The shear modulus of InP (zinc blende) should come to 42.14 GPa (tolerance 0.80 GPa). The share of In replaced by Al is varied, and each setting is calculated with PBE+D4 in VASP. Calculations are limited to 0, 25, 50, 75 and 100 %.

Beginning with 50 %, the value comes out at 38.37 GPa. The value is below the target. To learn the direction, 75 % is tried next and gives 42.31 GPa.

Target reached, and the search ends after two runs. By interpolation, the 42.14 GPa mark falls near 73.9 %.